This search goes through 14 crystals that contain boron to find a Young's modulus of 410.66 GPa, within 10.00 GPa. One candidate is calculated at a time, using PET-OMAD-S in UPET 0.3.1. For each candidate, the mean nearest-neighbour distance is already known from previous calculations. The table lists these values.

<table>
<tr><th>candidate</th><th>structure</th><th>mean nearest-neighbour distance (Å)</th></tr>
<tr><td>B4Sb2AsP</td><td>Cm</td><td>2.0629</td></tr>
<tr><td>MgTiB4</td><td>Pmmm</td><td>1.9676</td></tr>
<tr><td>AlB2P3</td><td>Imm2</td><td>2.0325</td></tr>
<tr><td>Mg4AlInB12</td><td>Immm</td><td>1.9981</td></tr>
<tr><td>Nb2VB6</td><td>R-3m</td><td>1.9565</td></tr>
<tr><td>B2Te5</td><td>I4/m</td><td>2.3890</td></tr>
<tr><td>Al2InBSb2As2</td><td>Amm2</td><td>2.3859</td></tr>
<tr><td>Ga3BAs4</td><td>P-43m</td><td>2.2546</td></tr>
<tr><td>Ti3AlB</td><td>Pm-3m</td><td>2.2931</td></tr>
<tr><td>LuMgAgB6</td><td>Amm2</td><td>2.0155</td></tr>
<tr><td>HfVB2</td><td>Pmn2_1</td><td>2.0814</td></tr>
<tr><td>Ta3W3B2P2</td><td>Amm2</td><td>2.3276</td></tr>
<tr><td>Ga2BP3</td><td>Cc</td><td>2.0992</td></tr>
<tr><td>Hf2BC</td><td>R-3m</td><td>2.3297</td></tr>
</table>

Among crystals that contain boron, a larger mean nearest-neighbour distance mostly goes with a lower Young's modulus, according to earlier results. The search uses this as a guide.

The search starts with Ti3AlB, which gives 211.19 GPa. The value lies below the target, so the next candidate needs a smaller mean nearest-neighbour distance. AlB2P3, with 2.0325 Å, gives 209.56 GPa. The result for AlB2P3 moved away from the target, against the rule of thumb. So the mean nearest-neighbour distance is not all that counts. The search goes on. Since the value is too low, Nb2VB6 is chosen next for its smaller mean nearest-neighbour distance, 1.9565 Å. It gives 466.75 GPa. A linear estimate through the last two points gives a mean nearest-neighbour distance of about 1.9731 Å. The nearest candidate still untried is MgTiB4, at 1.9676 Å, and it gives 409.81 GPa. That matches the target of 410.66 GPa, so this is the crystal sought. The search stops here.